Finding the biaxial strain in its plane that gives BiSbTeSe2 (single layer) a target minimum direct gap

This page tracks a search for the biaxial strain in its plane that brings the minimum direct gap of BiSbTeSe2 (single layer) to 1.87 eV within 0.01 eV, with each run done in GPAW 26.7.0 at the GLLB-SC level. Structure relaxation was done separately with PBE before the calculations shown here. Only the settings 0, +1, +2 and +3 % are available for runs, so the search is limited to these.

At 0 %, the first calculation yields 1.94 eV. The first run used the setting at the very end of the range, and its result came out too high. That leaves only the settings on one side of it, so the next run used +1 %, which gave 1.89 eV. The last step went the right way but not far enough, so the next run goes further, to +3 %. It gives 1.79 eV. Since the results at +1 % and +3 % bracket the target, we try +2 %, which lies between them, and get 1.83 eV. The search ends without a setting that meets the tolerance. The target of 1.87 eV lies between the results for the neighbouring settings +1 % and +2 %, but neither comes close enough. The nearer of the two is +1 %, with 1.89 eV, and a straight line between the two results reaches the target at about +1.3 %.